The strain along [100] under uniaxial stress is adjusted until the volume per atom of NbRu3O8 (Cmmm) lies within 0.01 Å³ of 11.09 Å³. Each run uses revPBE as implemented in SIESTA 5.4.2. Runs could be carried out at -4.5, -3, -1.5 and 0 % and at no other setting.

Starting at 0 %, the calculation returns 11.21 Å³. The value obtained so far was too high. It is known that stretching a crystal usually gives it more volume. The next run therefore used -1.5 %, on the side this points to. It gave 11.16 Å³. A straight line through the last two runs reaches the target at about -3.6 %. The nearest available setting is -3 %, which gives 11.09 Å³. The target of 11.09 Å³ is met at -3 %, where the result is 11.09 Å³.